# Determination of the pressure at which Be (hcp) attains a target product of resistivity and mean free path

It was to be determined at which pressure the product of resistivity and mean free path of Be (hcp) comes to 18.185 ×10⁻¹⁶ Ω m² within 0.050 ×10⁻¹⁶ Ω m². Calculations were performed with VASP 6.6.1 at the PBEsol level. Runs are available at 0, 4, 8, 12 and 16 GPa only.

Initially, 4 GPa was used, and 18.800 ×10⁻¹⁶ Ω m² was obtained. With the value above the target and only one run available, a second point was required. At 0 GPa, 19.142 ×10⁻¹⁶ Ω m² was obtained. A straight line through the last two runs reaches the target at about 11.2 GPa. The nearest available setting, 12 GPa, was used next and gave 18.360 ×10⁻¹⁶ Ω m². Drawing a straight line through the last two points yields about 14.7 GPa for the target. The next run was therefore performed at 16 GPa, giving 18.215 ×10⁻¹⁶ Ω m². The tolerance is met, and the search is concluded with four runs in total.